**Which of the crystals of space group P3m1 has the bulk modulus we want**

We're looking through 10 crystals of space group P3m1 for a bulk modulus of 67.6 GPa, with a tolerance of 7.0 GPa. The bulk modulus of each candidate is calculated with SevenNet-l3i5 in SevenNet as we go.

The table below lists the volume per atom of each candidate, known from earlier calculations.

```
candidate   volume per atom (Å³)
MnCoRu2Ge2                 13.22
ScTaInC                    16.82
Si7GeC8                    10.71
Co2NiRh                    11.92
Al8AsP7                    21.14
BaTiSe3                    27.54
Al2InP3                    22.52
MnCd4S5                    25.41
InAuPdSn                   22.08
TiMoN                      12.05
```

So for crystals of space group P3m1, earlier results say the volume per atom and the bulk modulus mostly move in opposite directions. A larger volume per atom tends to mean a lower bulk modulus, and we pick on that basis.

We start with Al8AsP7, whose bulk modulus comes out as 83.4 GPa. That is too high, so a crystal with a larger volume per atom comes next: Al2InP3, with a volume per atom of 22.52 Å³. It gives 67.9 GPa. That matches 67.6 GPa, so the search ends here after two runs.